**Finding the pressure at which Ta2WC3 (C2/m) has a desired lattice parameter b**

Calculations with r2SCAN in the unnamed plane-wave code were used to locate the pressure at which the lattice parameter b of Ta2WC3 (C2/m) came to 3.1196 Å, within 0.0020 Å. Only the settings 0, 5, 10 and 15 GPa were available for the calculations.

The search began at 15 GPa, which gave 3.0945 Å. The value obtained so far was too low. Since pressure usually shortens the lattice parameters, the search moved to 5 GPa, which gave 3.1207 Å. The result was accordingly accepted as matching the target of 3.1196 Å, and the search was stopped. Interpolating between the runs gave about 5.42 GPa as the setting for exactly 3.1196 Å.